Search among 8 crystals of space group Pmn2_1 for a maximum zone-centre phonon frequency without LO shift of 587.84 cm⁻¹, tolerance 20.00 cm⁻¹. Each candidate run separately with r2SCAN in the unnamed code.

Each candidate already has a calculated bulk modulus. The values are below.

<table>
<tr><th>candidate</th><th>bulk modulus (GPa)</th></tr>
<tr><td>GaAlN2</td><td>204</td></tr>
<tr><td>LiAgCl2</td><td>26</td></tr>
<tr><td>WMoC</td><td>329</td></tr>
<tr><td>FePI</td><td>88</td></tr>
<tr><td>CsRbPb2Cl6</td><td>18</td></tr>
<tr><td>NbWC</td><td>297</td></tr>
<tr><td>NbVO4</td><td>98</td></tr>
<tr><td>FeTeS</td><td>116</td></tr>
</table>

For crystals of space group Pmn2_1, a higher bulk modulus mostly goes with a higher maximum zone-centre phonon frequency without LO shift. That is from earlier results. We use it to pick the next candidate.

First candidate: NbVO4. Maximum zone-centre phonon frequency without LO shift: 761.63 cm⁻¹. The value is too high. With a lower bulk modulus of 18 GPa, CsRbPb2Cl6 is next and gives 225.09 cm⁻¹. Linear estimate for bulk modulus: 72 GPa. FePI is closest among those left, with 88 GPa. Value 388.94 cm⁻¹. End of search. Going by the results and the rule used, the bulk modulus we want is between 88 GPa and 98 GPa. No candidate left to try is in that window. Nearest so far: NbVO4 (761.63 cm⁻¹).